Finding a crystal with a given density among crystals that contain chlorine

To find which of 10 crystals that contain chlorine reaches a density of 5.4 g/cm³ within 0.1 g/cm³, candidates are calculated in turn with MACE-MPA-0+D3(BJ) in MACE 0.3.16.

For all candidates, the mean atomic mass is known in advance, as shown below.

| candidate | structure | mean atomic mass (u) |
|---|---|---|
| Na5Br2Cl3 | C2/m | 38.1 |
| CdBiS2Cl | Pnma | 84.2 |
| MgCl2 | CdI2 type | 31.7 |
| PdPtCl4 | Pc | 73.9 |
| ZrHfBr2Cl6 | P1 | 64.2 |
| Ba2Cl2O | Cmmm | 72.3 |
| Cs5SeCl3 | P-62m | 94.4 |
| K2BrCl | R-3m | 48.4 |
| CsClO4 | F-43m | 38.7 |
| ZnCdCl4 | C2/m | 53.3 |

Among crystals that contain chlorine, a higher mean atomic mass has mostly gone together with a higher density in earlier results, and the search uses this as a guide. The search starts with Na5Br2Cl3. Its calculated density is 2.7 g/cm³. As the result falls short of the target, we turn to a crystal with a higher mean atomic mass, namely CdBiS2Cl (84.2 u), which yields 5.9 g/cm³. A straight line through the last two results puts the target at a mean atomic mass of about 77.0 u. Of the crystals left, PdPtCl4 comes nearest (73.9 u), and it gives 5.4 g/cm³. This crystal meets the requirement, and the search is complete after three runs.